### Finding a crystal with a given formation energy among crystals that contain copper

Using r2SCAN in the unnamed plane-wave code, we calculate the formation energy of 12 crystals that contain copper one at a time until we find one that reaches −0.616 eV/atom within 0.070 eV/atom. As a guide, the following table gives the known mean atomic mass of each candidate.

| candidate | structure | mean atomic mass (u) |
|---|---|---|
| MgCu2SiS4 | I-42m | 38.5 |
| LaCuAuGe2 | I-4m2 | 108.9 |
| NiCuSn2 | P-3m1 | 89.9 |
| NbCuN2 | R-3m | 46.1 |
| CuIr | Pmmn | 127.9 |
| AlInCu2O4 | C2/m | 41.6 |
| CuAsS | Pnma | 56.8 |
| CoNi3Cu8Ag4 | P3m1 | 73.4 |
| BeCu2GeTe2Se2 | C2 | 77.7 |
| CuAgI2 | P3m1 | 106.3 |
| AlGaCu2O4 | P-3m1 | 36.0 |
| CaCuAuSn2 | P-1 | 107.6 |

Since earlier results for crystals that contain copper mostly pair a higher mean atomic mass with a higher formation energy, we can use the mean atomic mass to steer the search among these candidates.

For the first candidate, BeCu2GeTe2Se2, the formation energy comes to −0.306 eV/atom. This is too high, so a crystal with a lower mean atomic mass is chosen next: CuAsS, with a mean atomic mass of 56.8 u. It gives −0.256 eV/atom. The result for CuAsS moved away from the target, against the rule of thumb, so the mean atomic mass is evidently not all that counts. We nevertheless continue the search. Since the result is too high, MgCu2SiS4 comes next. Its mean atomic mass of 38.5 u is lower. The calculation gives −0.866 eV/atom. A straight line through the last two results puts the target at a mean atomic mass of about 46.0 u. Of the crystals left, NbCuN2 comes nearest, with 46.1 u, and it gives −0.582 eV/atom. With this result inside the tolerance, we have found the crystal we were looking for.